An elastic constant C44 of 195 GPa is wanted, within 7 GPa. The candidates are 12 crystals of space group R-3m that contain nitrogen. Each is calculated in turn, with PBEsol in the unnamed plane-wave code. The formation energy of each candidate is known from earlier calculations. The values are listed below.

| candidate | formation energy (eV/atom) |
|---|---|
| ScAlN2 | −1.64 |
| ScHfN2 | −2.06 |
| YSc2Ga2N5 | −1.19 |
| YGaN2 | −0.90 |
| YScIn2N4 | −0.86 |
| InCd2N | 0.37 |
| Y4InN5 | −1.45 |
| YZrN2 | −1.93 |
| ZrSi5N8 | −0.98 |
| Mg3ZnC4N8 | −0.50 |
| Ca3MgC4N8 | −0.85 |
| Y3AlN4 | −1.57 |

Among crystals of space group R-3m that contain nitrogen, a higher formation energy has mostly been found together with a lower elastic constant C44. The choice of candidates is guided by this. The first candidate is Mg3ZnC4N8. Its elastic constant C44 comes out as 5 GPa. The result is too low. A lower formation energy is therefore sought. ScHfN2 is chosen (−2.06 eV/atom), and it gives 193 GPa. The crystal sought has therefore been found.